One candidate at a time, the elastic constant C44 of 10 crystals that contain indium is calculated with CHGNet 0.3.0 in the chgnet package until one comes to 41.26 GPa, within 2.00 GPa. Previously calculated volume per atom for each candidate:

| candidate | structure | volume per atom (Å³) |
|---|---|---|
| InAlSb2 | P3m1 | 33.16 |
| LiInTe2 | I-42d | 33.83 |
| GaInN2 | P3m1 | 13.81 |
| InN | wurtzite | 16.09 |
| InNi2AsO6 | R3 | 10.74 |
| In6MoO12 | R-3 | 12.76 |
| CrIn6O12 | R-3 | 12.41 |
| InFe2BiO6 | R3 | 12.30 |
| ScInO3 | R3c | 12.59 |
| InAs | zinc blende | 29.60 |

In earlier results for crystals that contain indium, the elastic constant C44 is mostly lower when the volume per atom is larger. This is used to choose the next candidate.

1. Run 1 is GaInN2. Its elastic constant C44 is 35.00 GPa.
2. This is too low, so the next candidate has a smaller volume per atom: InNi2AsO6, with 10.74 Å³. It gives 48.04 GPa.
3. Joining the last two results by a straight line, the target corresponds to a volume per atom near 12.34 Å³. Next is InFe2BiO6, at 12.30 Å³, giving 40.04 GPa.

This is the crystal sought, and the search ends.